Maximum atomic spin moment of Ti3VO8 (C2/m) as a function of share of Ti replaced by Hf

The aim was to find the share of Ti replaced by Hf at which the maximum atomic spin moment of Ti3VO8 (C2/m) reached 0.90 μB, within 0.01 μB. This was answered with PBEsol calculations in VASP. The set of settings was fixed in advance at 0, 33.3, 66.7 and 100 %, so runs could be made at these values only.

The first run, at 100 %, gave 0.98 μB. After the first run at an extreme setting gave a value that was too high, the search was limited to settings on one side. The result for 66.7 % was 0.92 μB. The direction was right but the step too short. The next run, at 33.3 %, gave 0.90 μB. This was close enough to 0.90 μB, and the search was closed after three runs.